Our goal is to find, among 8 crystals of three elements, a crystal with a mean nearest-neighbour distance of 2.8310 Å, to within 0.0400 Å. The mean nearest-neighbour distance is calculated with SevenNet-0 in SevenNet, one candidate at a time.

The table below gives the mean atomic mass of each candidate, which we know in advance.

```
candidate                  mean atomic mass (u)
BaLiF3 (cubic perovskite)                    40
SiSn3O8 (R-3)                                43
Sn3SeS2 (I4/mmm)                             83
ScTlS2 (P6_3/mmc)                            78
BeSO4 (I-4)                                  18
CoNi2Rh (Heusler)                            70
MgNi2O4 (spinel)                             29
Ti3VO8 (C2/m)                                27
```

Earlier results for crystals of three elements show that those with a higher mean atomic mass mostly have a larger mean nearest-neighbour distance, and we use this to guide the choice. The first candidate is CoNi2Rh, which gives 2.4867 Å. As the result falls short of the target, Sn3SeS2, with a higher mean atomic mass of 83 u, is calculated next and gives 2.8897 Å. A straight line through the last two results puts the target at a mean atomic mass of about 81 u. Of the crystals left, ScTlS2 comes closest with 78 u, and it gives 2.7610 Å. Here is where the search stops. The rule that guided us, together with everything computed so far, puts the mean atomic mass we need somewhere between 78 u and 83 u, and none of the remaining candidates lies in that range. The nearest result came from Sn3SeS2, with 2.8897 Å, compared with the target of 2.8310 Å.